Among 8 crystals that contain titanium, one with a Young's modulus of 170 GPa is sought, within 8 GPa. The Young's modulus comes from PET-OMat-S runs in UPET, one candidate after the other. From earlier calculations, the formation energy is known for every candidate:

| candidate | structure | formation energy (eV/atom) |
|---|---|---|
| Ti7NiSi8 | Pm | -0.654 |
| TiAl4Ni | Amm2 | -0.382 |
| TiAlMoC | P-3m1 | -0.493 |
| Ti4PdPt3Ge4 | P-43m | -0.810 |
| Ti3Co4Ag | R-3m | -0.258 |
| ZrHfTiN3 | C2/m | -1.709 |
| TiAlWC | P6_3mc | -0.501 |
| Ti4MoCN4 | R3m | -1.366 |

For crystals that contain titanium, earlier results link a higher formation energy to a lower Young's modulus in most cases, which helps pick the next candidate.

For Ti4MoCN4, the first candidate, the Young's modulus comes out as 370 GPa. That is too high, so the next candidate has a higher formation energy: Ti3Co4Ag, at -0.258 eV/atom. It gives 136 GPa. The last two results, joined by a straight line, reach the target at a formation energy of about -0.419 eV/atom. Of those left, TiAl4Ni (-0.382 eV/atom) is closest. It gives 171 GPa. The result lies within the tolerance, so this is the crystal being sought.